We require a crystal, from 10 crystals that contain phosphorus, whose band gap is 8.0 eV (tolerance 0.1 eV). Each candidate is calculated in turn with VASP at the r2SCAN+D4 level. The crystal structures were relaxed beforehand with PBEsol.

The candidates and their known mean atomic masses are listed below.

```
candidate,structure,mean atomic mass (u)
In3SbAsP,P3m1,95.4
BPO4,I-4,17.6
GaInSbP,P3m1,84.3
Al2GaInP4,R3m,45.3
Al2SbP,R3m,51.7
GaInAsP,P3m1,72.6
LiBePS4,I-4,25.0
Al2PN,R3m,24.7
AlInAsP,Pmm2,61.9
In2PN,P3m1,68.7
```

Earlier results for crystals that contain phosphorus show that those with a higher mean atomic mass mostly have a smaller band gap. This guides the choice of candidates. Starting with GaInSbP, the band gap comes out at 0.0 eV. This is below the target, so a crystal with a lower mean atomic mass was chosen next: BPO4, whose mean atomic mass is 17.6 u. It gives 8.0 eV. The result lies within tolerance of the target of 8.0 eV, so the search closes with this crystal.